Density among crystals that contain oxygen

Given 13 crystals that contain oxygen, we look for one whose density equals 5.205 g/cm³ within 0.200 g/cm³, calculating candidates one by one with CHGNet 0.3.0+D3(BJ) in the chgnet package.

The candidates and their known mean atomic masses:

| candidate | structure | mean atomic mass (u) |
|---|---|---|
| HfTiO4 | C2/m | 48 |
| Ba2TiSnO6 | Pmm2 | 54 |
| H4CN2O | Pnma | 8 |
| SiGeO4 | P-42_1m | 27 |
| Ca2ScSbO6 | I4/m | 34 |
| Ce2TiO6 | P-3m1 | 47 |
| LiAlO2 | R-3m | 16 |
| LuVO4 | I4_1/a | 48 |
| Sr2NiWO6 | I4/m | 51 |
| KMgNiIO6 | P312 | 34 |
| LiCoO2 | R-3m | 24 |
| Ba2LuRuO6 | Fm-3m | 65 |
| SiO2 | P3_221 | 20 |

Earlier results for crystals that contain oxygen show that those with a higher mean atomic mass mostly have a higher density. This guides the choice of the next candidate.

Start with Ba2LuRuO6. The result is 7.501 g/cm³. The result exceeds the target. We therefore choose Ce2TiO6, whose mean atomic mass is lower (47 u), and obtain 6.507 g/cm³. From the last two results, a linear estimate gives a mean atomic mass of roughly 23 u. Among the candidates left, LiCoO2 is nearest with 24 u. The result is 5.097 g/cm³. The search therefore ends with this crystal.